## Picking one of the crystals of space group I4_1/amd by its shear modulus

Task: which of 10 crystals of space group I4_1/amd has a shear modulus of 163.2 GPa, within 5.0 GPa? We calculate the shear modulus with PET-OMat-S in UPET 0.3.1, one candidate at a time.

Earlier calculations provide one more number per candidate, the mean nearest-neighbour distance. See the table.

```
candidate  mean nearest-neighbour distance (Å)
ZrHfN2                                   2.253
BiO2                                     2.246
SrSi2                                    2.611
WB                                       2.114
HfNiN2                                   2.165
TiB                                      2.097
MoB                                      2.096
HfZnN2                                   2.191
Pt4SiGe                                  2.510
Si2Ge                                    2.390
```

This rule holds for crystals of space group I4_1/amd in earlier results: if the mean nearest-neighbour distance is larger, the shear modulus is mostly lower. It guides the search.

For ZrHfN2, the first candidate, the shear modulus is 133.1 GPa. Too low. We move to a smaller mean nearest-neighbour distance and choose HfNiN2, whose mean nearest-neighbour distance is 2.165 Å. The result is 64.1 GPa. The result for HfNiN2 moved away from the target. This goes against the rule of thumb. So the mean nearest-neighbour distance is not all that counts. We continue the search. As the result falls short of the target, MoB, with a smaller mean nearest-neighbour distance of 2.096 Å, is calculated next and gives 166.1 GPa. This value is close enough to 163.2 GPa. We have found our crystal.